Adjusting biaxial strain in the (0001) plane to reach a target in-plane stress in In2Se2S (P-3m1)

A series of PET-OMat-S+D3(BJ) calculations in UPET was undertaken to establish the biaxial strain in the (0001) plane at which the in-plane stress of In2Se2S (P-3m1) lies within 0.200 GPa of 2.162 GPa. Calculations can be carried out only at the following settings: -2, -1, +1 and +2 %.

The initial run was made at -1 % and produced -1.201 GPa. It is established that more stretching needs more tensile stress. Given that the value so far is too low, the next setting to examine is +1 %, and its result is 1.156 GPa. A linear estimate from the last two results places the target at about +1.9 %. The run was made at +2 %, the closest setting available, and yielded 2.215 GPa. This lies within the tolerance of the target, and the search is concluded after three runs.